Searching crystals of space group R3 that contain oxygen for a target density of states near the Fermi level

Which of 8 crystals of space group R3 that contain oxygen has a density of states near the Fermi level of 0.47 states/eV per atom, to within 0.01 states/eV per atom? We calculate the density of states near the Fermi level one candidate at a time with PBE in SIESTA. Before these calculations, all structures had been relaxed with PBEsol. Below, each candidate is shown with its mean atomic mass, which is known beforehand.

| candidate | mean atomic mass (u) |
|---|---|
| Ti3GaO6 | 31 |
| FeSnBi2O6 | 69 |
| Fe2RuBiO6 | 52 |
| VFeSb2O6 | 45 |
| Ta3MoO6 | 73 |
| Al2RuBiO6 | 46 |
| CrSnBi2O6 | 68 |
| Ti3AlO6 | 27 |

For crystals of space group R3 that contain oxygen, earlier results suggest that as the mean atomic mass rises, the density of states near the Fermi level tends to fall. That helps in choosing which candidate to try.

1. For CrSnBi2O6, the first candidate, the density of states near the Fermi level is 0.23 states/eV per atom.
2. The result is below the target. Next is VFeSb2O6, with a lower mean atomic mass of 45 u, which gives 0.76 states/eV per atom.
3. This is too high, so we go to a crystal with a higher mean atomic mass: Fe2RuBiO6, whose mean atomic mass is 52 u. It gives 0.50 states/eV per atom.

To sum up the search: to reach 0.47 states/eV per atom, the wanted crystal would need a mean atomic mass somewhere between 52 u and 68 u. This follows from the rule we used and from the results we already have. Among the candidates not yet tried, none has a mean atomic mass in that range, so we end the search here. The best we reached was 0.50 states/eV per atom, for Fe2RuBiO6.